At which strain along [001] under uniaxial stress does the volume per atom of TiN (rock salt) come to 9.552 Å³? The tolerance is 0.010 Å³. Runs are done with r2SCAN in the unnamed code. The choice is limited to 0, +1.2, +2.4 and +3.6 %. Runs at other settings are not possible.

Starting point: 0 %. Result: 9.477 Å³.

The value so far is too low. It is known that stretching a crystal usually gives it more volume. So the next setting is +1.2 %. It gives 9.554 Å³. This is close enough. The search is complete after two runs.